Among crystals that contain tungsten, one crystal with the wanted longitudinal speed of sound

Among 12 crystals that contain tungsten, the search is for a crystal with a longitudinal speed of sound of 4.2 km/s, allowing 0.1 km/s. Each candidate's longitudinal speed of sound is computed in turn with PBEsol in Quantum ESPRESSO 7.5.

The table below gives the known mean atomic mass of every candidate.

```
candidate         structure  mean atomic mass (u)
BaWO3      cubic perovskite                    74
V2RuW               Heusler                    97
V2ReW               Heusler                   118
TaW2N3                  R32                    98
WSi2                 I4/mmm                    80
W3PN2                   R32                   102
KW3                   Fm-3m                   148
CrW               CsCl type                   118
V2W             cubic Laves                    95
PtWGe2              Heusler                   131
Ba2NiWO6              Fm-3m                    61
TiW2              CdI2 type                   139
```

For crystals that contain tungsten, earlier work suggests a general tendency: where the mean atomic mass is higher, the longitudinal speed of sound is mostly lower. The search makes use of this. The first candidate is TaW2N3, whose longitudinal speed of sound comes out as 6.5 km/s. With the value above the target, KW3 is chosen for its higher mean atomic mass of 148 u. Its result is 4.2 km/s. This is the crystal the search was meant to find, and it took two runs to reach it.